The task is to find, among 9 crystals of space group Pm-3m that contain sulfur, a crystal whose linear thermal expansion coefficient at 300 K is 15.4 ×10⁻⁶/K, to within 0.1 ×10⁻⁶/K. Each candidate is calculated in turn with PBEsol in Quantum ESPRESSO.

The table below lists the bulk modulus of each candidate, taken from earlier calculations.

```
candidate  bulk modulus (GPa)
Sc4SeS3                105.55
Ca4SeS3                 59.01
Ca4TeS3                 53.72
Sr4TeS3                 46.72
Y4SeS3                  99.66
Sr4Se3S                 47.22
Ba3SrS4                 47.93
Ba4TeS3                 42.19
Li8Te3S                 29.98
```

Since earlier results for crystals of space group Pm-3m that contain sulfur show that a higher bulk modulus mostly goes with a smaller linear thermal expansion coefficient at 300 K, we can use the bulk modulus to guide the choice.

The first candidate is Ba3SrS4, with a linear thermal expansion coefficient at 300 K of 13.5 ×10⁻⁶/K.

Below the target: a lower bulk modulus is needed, and Ba4TeS3, at 42.19 GPa, gives 15.3 ×10⁻⁶/K.

That is close enough to 15.4 ×10⁻⁶/K, and the search ends with this crystal.